**Determination of the pressure that gives SrHfO3 (cubic perovskite) a specified mean nearest-neighbour distance**

For SrHfO3 (cubic perovskite), the pressure is sought at which the mean nearest-neighbour distance equals 2.230 Å within a tolerance of 0.002 Å. The mean nearest-neighbour distance is calculated with SevenNet-0+D3(BJ) using SevenNet. Calculations are available only at 0, 3, 6 and 9 GPa.

A first calculation at 6 GPa yields 2.206 Å. Pressure usually brings the atoms closer together, as is known. As the value so far is too low, the search continues with 0 GPa, which produces 2.231 Å. This satisfies the tolerance. The search therefore ends, having required two runs in total.